This section searches 12 crystals of space group C2 that contain oxygen for a crystal with a density of 3.0 g/cm³, to within 0.2 g/cm³. Each candidate in turn is calculated in MACE with MACE-MPA-0.

Each candidate's mean atomic mass is known beforehand and appears in the table below.

```
candidate     mean atomic mass (u)
Sr3Cu2PbO6                   57.76
Zn2CdO3                      48.53
SiC3O8                       16.01
Zr6TiGeO16                   38.49
Si3CO8                       18.69
Mg2ZnCdO4                    36.30
HfSiO4                       45.10
Si2SnCO8                     26.24
CsRbTl2Bi4O8                 99.44
TiSi2O6                      22.23
NaLiB2O4                     14.44
AuSbP2O7                     44.79
```

Earlier results for crystals of space group C2 that contain oxygen show that those with a higher mean atomic mass mostly have a higher density. This trend guides the choice of candidates.

The first candidate is Mg2ZnCdO4, whose density comes out at 5.6 g/cm³.

Above the target as it is, this result calls for a crystal with a lower mean atomic mass. The choice falls on NaLiB2O4, with 14.44 u, which gives 2.9 g/cm³.

This meets the target: NaLiB2O4 gives 2.9 g/cm³, after two runs in total.